We want to find the pressure at which Al2Cu (antifluorite) has a Fermi velocity of 11.59 ×10⁵ m/s, give or take 0.01 ×10⁵ m/s. To do so, we run calculations with PBE+D3 in VASP. The calculations can only be carried out at a fixed set of settings, namely 0, 5, 10 and 20 GPa.

Starting at 0 GPa, the calculation returns 11.50 ×10⁵ m/s. The first run already used a setting at one end of the available range, and its result came out too low. That leaves only settings on one side to try, so the next run uses 10 GPa. It gives 11.59 ×10⁵ m/s. That result lies within the tolerance, and the search ends here, after two runs.